# Finding the share of Sb replaced by As that gives AlGa5Sb6 (C222) the wanted mean nearest-neighbour distance

We want to know at what share of Sb replaced by As the mean nearest-neighbour distance of AlGa5Sb6 (C222) comes to 2.5227 Å, give or take 0.0100 Å. To find out, we run MACE-MPA-0+D3(BJ) in MACE. The settings we are able to run are 0, 33.3, 66.7, 83.3 and 100 %, and no others.

The first run, at 66.7 %, gives 2.4890 Å.
We are below the target and do not yet know which way to go, so we also run at 83.3 %. That gives 2.4713 Å.
From the last two runs, a linear estimate puts the target at roughly 35 %. We run at 33.3 %, as close as we can get, and obtain 2.5293 Å.
That is close enough to 2.5227 Å, and the search ends after three runs.